We sought the strain along [100] under uniaxial stress at which AlGa6As5P2 (Cm) had a minimum direct gap of 0.680 eV, within 0.004 eV, and answered the question with PBE in VASP. Only the settings -1, -0.5, 0, +0.5 and +1 % were open to calculation.

A first run was made at +1 %. It gave 0.649 eV. The opening run sat at the limit of the available settings and fell short of the target. With every remaining setting lying on one side, 0 % followed and gave 0.708 eV. The last two runs, joined by a straight line, pointed to about +0.47 %. The next run was therefore made at +0.5 %, the nearest setting available, and gave 0.679 eV. The run at +0.5 %, with 0.679 eV, met the target. In all, three runs had been made.